At what pressure does the lattice parameter a of Zr2SN2 (P-3m1) come to 3.5707 Å, within 0.0020 Å? Calculations with PBEsol in VASP will settle this. We should keep in mind that runs can only be made at the following settings: 0, 2, 4 and 8 GPa.

At 2 GPa, the starting point, the result is 3.5825 Å. The value so far is too high. Since pressure usually shortens the lattice parameters, the next setting should lie on the side this indicates, and so we take 8 GPa, which gives 3.5502 Å. A linear estimate from the last two runs puts the target at roughly 4.2 GPa. The nearest setting is 4 GPa, which gives 3.5712 Å. That lies within the tolerance of the target, so the search ends here.